Which of the crystals of space group P-4m2 reaches a given minimum optical phonon frequency

Which of 14 crystals of space group P-4m2 has a minimum optical phonon frequency of 194.93 cm⁻¹, within 4.00 cm⁻¹? We calculate the minimum optical phonon frequency with PBE in GPAW, one candidate after another.

For each candidate, the bulk modulus is already known from earlier calculations:

| candidate | bulk modulus (GPa) |
|---|---|
| MgSnN2 | 122.9 |
| InCuTe2 | 43.6 |
| GaAlAs2 | 65.1 |
| In2SbP | 47.0 |
| Si3Ge | 81.8 |
| ScZnInC2 | 91.7 |
| MgCu2Se2 | 58.2 |
| HgCdSe2 | 44.1 |
| Zn2SeS | 63.7 |
| AlInBi2 | 34.9 |
| AlGaIn2Sb4 | 41.9 |
| GaAlSb2 | 48.1 |
| InAlSb2 | 43.9 |
| Al2SbP | 62.6 |

For crystals of space group P-4m2, earlier results link a higher bulk modulus to a mostly higher minimum optical phonon frequency, and the search relies on this link.

The first candidate is In2SbP, and its minimum optical phonon frequency comes out as 49.29 cm⁻¹.

To bring the result up, we take a crystal with a higher bulk modulus, namely ScZnInC2 at 91.7 GPa. Its result is 42.47 cm⁻¹.

Contrary to the rule of thumb, ScZnInC2 takes the result further from the target, which shows that the bulk modulus is not all that counts. Since the result is too low, the next candidate has a higher bulk modulus. We choose MgSnN2 (122.9 GPa) and obtain 195.22 cm⁻¹.

The value lies within the tolerance, so this is the crystal in question and no further candidates need checking.